**Biaxial strain in the (010) plane as a handle on the mean nearest-neighbour distance of Ag2HgSiTeSe3 (Cm)**

The task is to find the biaxial strain in the (010) plane that brings the mean nearest-neighbour distance of Ag2HgSiTeSe3 (Cm) to 2.4711 Å, within 0.0010 Å, using r2SCAN in VASP. Here the choice is fixed in advance: a run is possible at -1.5, -0.75, 0, +0.75 and +1.5 % and at no other setting.

At 0 %, the first calculation comes out at 2.4624 Å. Here is the reasoning. The value is too low, and stretching a crystal usually moves its atoms apart. Following that, we pick +0.75 % and get 2.4689 Å.

The last step helped, but only partly, so we push on to +1.5 % and get 2.4714 Å. Here the result is inside the tolerance, and the search is done after three runs. An interpolation between the runs gives about +1.410 % as the setting for exactly 2.4711 Å.

Putting it all together, this table has each run in sequence, first to last.

\begin{tabular}{lr}
\hline
strain (\%) & mean nearest-neighbour distance (Å) \\
\hline
0 & 2.4624 \\
0.75 & 2.4689 \\
1.5 & 2.4714 \\
\hline
\end{tabular}